In this exercise, we look for the biaxial strain in the (010) plane at which TaCu3As2I2 (Cmm2) has a mean nearest-neighbour distance of 2.461 Å, to within 0.001 Å. The calculations use PET-MAD-S 1.6 in UPET. The settings you can choose from are -1.5, -0.75, 0, +0.75 and +1.5 %, and nothing in between can be run.

We start at -0.75 % and get 2.455 Å. At this point the result is too low, and stretching a crystal usually moves its atoms apart. The search therefore continues with 0 %, which yields 2.461 Å. This lies within the tolerance of the target, so no further runs are needed.